Tuning the band gap of MgZnSe2 (P3m1) by thickness of a film with (11-20) faces

This exercise finds the thickness of a film with (11-20) faces giving MgZnSe2 (P3m1) a band gap of 2.280 eV, within 0.030 eV. All runs are PBE calculations in VASP. The calculations can be set up for the following settings and no others: 4.1, 6.2, 8.3 and 10.4 Å.

A first run at 6.2 Å returns 2.353 eV.

This is too high, and one run does not show which way to go. A second run at 8.3 Å gives 2.281 eV. The result lies within the tolerance, and the target of 2.280 eV is met after two runs.